# Picking a crystal from crystals of three elements by its maximum zone-centre phonon frequency without LO shift

The task is to pick out, among 10 crystals of three elements, one with a maximum zone-centre phonon frequency without LO shift of 320 cm⁻¹, within 20 cm⁻¹. Each candidate is calculated in turn with PBEsol in VASP 6.6.1. The table below gathers the mean nearest-neighbour distance of each candidate, taken from earlier calculations.

| candidate | structure | mean nearest-neighbour distance (Å) |
|---|---|---|
| Tl3SbO3 | R3m | 2.23 |
| HfTa3C4 | P4/mmm | 2.23 |
| Al3As2P | Cmc2_1 | 2.40 |
| InAuO2 | P6_3/mmc | 2.07 |
| Lu2MgC2 | P-3m1 | 2.43 |
| IrSnO4 | I4_1md | 2.00 |
| K4SnS4 | P-43m | 2.76 |
| ScAl5N6 | P3m1 | 1.91 |
| TiCo6W | P-6m2 | 2.44 |
| YAlN2 | P-3m1 | 2.23 |

Earlier results for crystals of three elements offer a useful guide: among them, a larger mean nearest-neighbour distance mostly goes with a lower maximum zone-centre phonon frequency without LO shift. That pattern shapes the choice of which candidate to try.

The calculation begins with Lu2MgC2 and returns 468 cm⁻¹.

The value lies above the target. A larger mean nearest-neighbour distance is needed, and K4SnS4, with 2.76 Å, gives 329 cm⁻¹.

That is within the tolerance, so this crystal is the one the search was looking for, found after two runs.